Suppose we need the minimum direct gap of LiSb3O8 (P2_1/c) to be 1.376 eV, to within 0.020 eV. At which pressure does that happen? Calculations with PBEsol in GPAW can tell us. Keep in mind that runs can only be done at the following settings: 0, 3, 6 and 9 GPa.

Our first try is at 0 GPa, and it gives 0.991 eV. Because we started at an extreme setting and the result was too low, there is only one direction left to go. Next comes 3 GPa, which gives 1.120 eV. Using a straight line through the two latest results, the estimate is about 9.0 GPa. The closest setting we can use is 9 GPa, and it yields 1.371 eV. Here the result matches the target of 1.376 eV within the tolerance, and the search ends.